# Search for a target maximum zone-centre phonon frequency without LO shift among crystals that contain oxygen

This section searches 11 crystals that contain oxygen for a maximum zone-centre phonon frequency without LO shift of 884 cm⁻¹, with a tolerance of 10 cm⁻¹. The maximum zone-centre phonon frequency without LO shift of each candidate is computed in turn with SIESTA at the optB88-vdW level.

The table below lists the mean nearest-neighbour distance of each candidate, taken from earlier calculations.

| candidate | structure | mean nearest-neighbour distance (Å) |
|---|---|---|
| Mg4SiSnO8 | F-43m | 1.902 |
| BaSn2PbO6 | Amm2 | 2.198 |
| Zn2CdO3 | P6_3mc | 2.009 |
| LiScO2 | P6_3/mmc | 1.867 |
| ZrO2 | P4_2/nmc | 2.091 |
| HfPbO3 | P4mm | 2.171 |
| SrLiZrNbO6 | F-43m | 2.176 |
| ReTcO6 | P4/mmm | 1.879 |
| K2SrSb2O7 | I4/mmm | 2.170 |
| Y2SnPbO6 | R32 | 2.137 |
| LuYO3 | P3m1 | 2.255 |

The choice was guided by earlier results for crystals that contain oxygen, in which a larger mean nearest-neighbour distance mostly comes with a lower maximum zone-centre phonon frequency without LO shift. For the first candidate, K2SrSb2O7, the result is 681 cm⁻¹. Too low a value calls for a smaller mean nearest-neighbour distance. The next candidate, Zn2CdO3 with 2.009 Å, gives 573 cm⁻¹. The rule of thumb fails for Zn2CdO3, whose result is further from the target. So the mean nearest-neighbour distance is not the only relevant quantity. Since the value is too low, the next candidate should have a smaller mean nearest-neighbour distance. LiScO2 (1.867 Å) is chosen and gives 936 cm⁻¹. From the last two results, a linear estimate gives roughly 1.887 Å for the mean nearest-neighbour distance. The candidate left that comes nearest is ReTcO6 (1.879 Å). It gives 890 cm⁻¹. The search ends here, as this crystal fits the target. In total, four runs were made.